## Adjustment of the mean nearest-neighbour distance of AlGa2In2Sb5 (C222_1) by share of Ga replaced by B

At which share of Ga replaced by B does the mean nearest-neighbour distance of AlGa2In2Sb5 (C222_1) come to 2.7409 Å, to within 0.0100 Å? Calculations with PET-OMat-S in UPET are used to answer this. Calculations are available only at the following settings: 0, 25, 50, 75 and 100 %.

The first run, at 75 %, gives 2.5039 Å.

Being too low, this value calls for a second run, since the direction cannot be inferred from one point. At 100 % the result is 2.4901 Å.

The last step moved the value away from the target, so the next run is made on the other side, at 50 %. It gives 2.5561 Å.

The last step moved the value in the right direction but not far enough, so the next run is made further on, at 25 %. It gives 2.6469 Å.

Although the last step brought the value closer to the target, it was insufficient, and a run at 0 %, further along, follows. It yields 2.7415 Å.

This lies within the tolerance around the target of 2.7409 Å, and the search ends after five runs.